The question was at which pressure the density of AlCu (CsCl type) reached 6.021 g/cm³, within 0.020 g/cm³. We answered it with PET-OMAD-S calculations in UPET. The answer had to come from runs at 0, 2, 4, 6 and 8 GPa. Those were the only settings allowed.

A first run at 8 GPa came out at 6.174 g/cm³.

So far the result was too high. It is known that pressure raises the density. That pointed to 4 GPa as the next setting. The run gave 6.009 g/cm³. This lay within the tolerance of the target, so we stopped.